This search looks for the pressure that brings the lattice parameter c of WMoO6 (Amm2) to 5.507 Å (tolerance 0.006 Å). Calculations use PBE in VASP. The available settings are limited to 0, 1.5, 3, 4.5 and 6 GPa, and the answer must be sought among these.

First run at 6 GPa: 5.487 Å. With the value too low and knowing that pressure usually shortens the lattice parameters, we step over to 4.5 GPa. That run gives 5.510 Å. Close enough to 5.507 Å, so we're done.